It is to be determined at which share of La replaced by Y the volume per atom of LaAlO3 (cubic perovskite) reaches 10.87 Å³, within 0.04 Å³. This is answered by calculations with PBE in VASP 6.6.1. Runs are possible at the following settings only: 0, 25, 50, 75 and 100 %.

The search is started at 50 %, where 10.65 Å³ is found. The value obtained so far lies below the target. To determine the direction in which to proceed, a run at 25 % is added, and 10.86 Å³ is obtained. This result is accepted as within the tolerance, and the search is concluded.